## Identification of a crystal with a given substitution energy among chlorine-doped crystals

The question considered here is which of 12 chlorine-doped crystals has a substitution energy of 4.34 eV, within 0.20 eV. The substitution energy is calculated for one candidate at a time with SevenNet-l3i5 in SevenNet.

The table below gives, for each candidate, the distance to the site's neighbours obtained in earlier calculations.

```json
[
  {"candidate": "SnSiO4", "crystal structure": "Cmmm", "defect": "Cl-doped, cell of 24 atoms", "mean distance to neighbours (Å)": 2.17},
  {"candidate": "LaHO", "crystal structure": "P4/nmm", "defect": "Cl-doped, cell of 24 atoms", "mean distance to neighbours (Å)": 2.87},
  {"candidate": "KLuS2", "crystal structure": "C2/m", "defect": "Cl-doped, −1.5% biaxial strain in the (10-10) plane, cell of 36 atoms", "mean distance to neighbours (Å)": 2.86},
  {"candidate": "SrCaRu2O6", "crystal structure": "Amm2", "defect": "Cl-doped, cell of 30 atoms", "mean distance to neighbours (Å)": 2.22},
  {"candidate": "SrTiO3", "crystal structure": "P4/mbm", "defect": "Cl-doped, cell of 30 atoms", "mean distance to neighbours (Å)": 2.37},
  {"candidate": "Mg2SeS", "crystal structure": "P3m1", "defect": "Cl-doped, cell of 32 atoms", "mean distance to neighbours (Å)": 2.64},
  {"candidate": "Ti3O", "crystal structure": "P-31c", "defect": "Cl-doped, cell of 48 atoms", "mean distance to neighbours (Å)": 2.32},
  {"candidate": "Ga7Te10", "crystal structure": "R32", "defect": "Cl-doped, cell of 34 atoms", "mean distance to neighbours (Å)": 2.39},
  {"candidate": "Ba2TiSnO6", "crystal structure": "P4mm", "defect": "Cl-doped, cell of 40 atoms", "mean distance to neighbours (Å)": 2.46},
  {"candidate": "HfGeO4", "crystal structure": "I4_1/a", "defect": "Cl-doped, cell of 24 atoms", "mean distance to neighbours (Å)": 2.36},
  {"candidate": "Te", "crystal structure": "P3_121", "defect": "Cl-doped, cell of 27 atoms", "mean distance to neighbours (Å)": 2.89},
  {"candidate": "K2TaSbO6", "crystal structure": "Fm-3m", "defect": "Cl-doped, cell of 40 atoms", "mean distance to neighbours (Å)": 2.31}
]
```

Earlier results for chlorine-doped crystals show that those with a larger distance to the site's neighbours mostly have a lower substitution energy. This guides the choice of candidates. Cl-doped Ba2TiSnO6 is calculated first and gives 3.38 eV. This is too low, so a crystal with a smaller distance to the site's neighbours is taken next: Cl-doped HfGeO4, whose distance to the site's neighbours is 2.36 Å. It gives 4.23 eV. Since this result is within the tolerance, the crystal in question is the one looked for.